### Dependence of the density of ScInN2 (R-3m) on strain along [0001] under uniaxial stress

At which strain along [0001] under uniaxial stress does the density of ScInN2 (R-3m) come to 6.494 g/cm³, within 0.009 g/cm³? This is determined from PET-MAD-S 1.6 calculations carried out in UPET. Runs can be performed at -1.5, 0, +1.5 and +3 % and at no other settings.

At -1.5 %, the first calculation yields 6.609 g/cm³. The current value is too high. It is known that stretching a crystal usually lowers its density. The search therefore moves to 0 %, which yields 6.550 g/cm³. A linear estimate from the last two runs gives about +1.4 %. Since +1.5 % is the nearest available setting, it is used next, yielding 6.488 g/cm³. This value meets the target of 6.494 g/cm³ within the tolerance, and no further run is needed.

All runs discussed in this section are summarised in the table below, in the order of execution.

| strain (%) | density (g/cm³) |
|---|---|
| -1.5 | 6.609 |
| 0 | 6.550 |
| 1.5 | 6.488 |